The problem is to find which of 16 films that contain germanium has an ionisation energy of 8.01 eV, within 0.10 eV. The ionisation energy is calculated with PBE in the unnamed plane-wave code, for one candidate at a time. Earlier calculations provide the mean nearest-neighbour distance for every candidate. These values are collected below.

| candidate | crystal structure | film | mean nearest-neighbour distance (Å) |
|---|---|---|---|
| Ag4GeCS6(010) | Cm | 5.9 Å | 2.13 |
| GeO2(001) | rutile | 5.8 Å | 1.82 |
| HfGeO4(100) | Cmmm | 9.9 Å | 1.92 |
| Ge2BiSbTe5(010) | Cm | 12.3 Å | 2.82 |
| ZrGeTe4(110) | Cmc2_1 | 3.9 Å | 2.70 |
| ZnGeP2(110) | I-42d | 9.7 Å | 2.33 |
| SiGeN2O(010) | Cm | 9.0 Å | 1.70 |
| Mg4SiGe(101) | P4/mmm | 7.2 Å | 2.72 |
| Sc2GeTe3Se(100) | Imm2 | 11.6 Å | 2.70 |
| GeSn4C3(11-20) | R3m | 7.5 Å | 2.23 |
| MgZn3CdGeO6(10-10) | – | 10 Å, Ge at the surface | 1.98 |
| Mg2TiGeO6(0001) | – | 9 Å, Ge at the surface | 1.84 |
| MgGeP2(010) | Pna2_1 | 4.1 Å | 2.30 |
| MgGeN2(11-20) | P3m1 | 4.9 Å | 1.86 |
| Si2GeC(110) | Pmc2_1 | 12.0 Å | 2.00 |
| SiGe2Pb(010) | Cm | 4.2 Å | 2.49 |

Since earlier results for films that contain germanium show that a larger mean nearest-neighbour distance mostly accompanies a lower ionisation energy, we let the mean nearest-neighbour distance guide the choice.

The first calculation, for Ge2BiSbTe5(010), yields an ionisation energy of 4.60 eV. The result falls short of the target. We therefore turn to GeO2(001), whose mean nearest-neighbour distance is smaller at 1.82 Å, and obtain 8.05 eV. The target is met by GeO2(001), at 8.05 eV. In all, two runs were needed.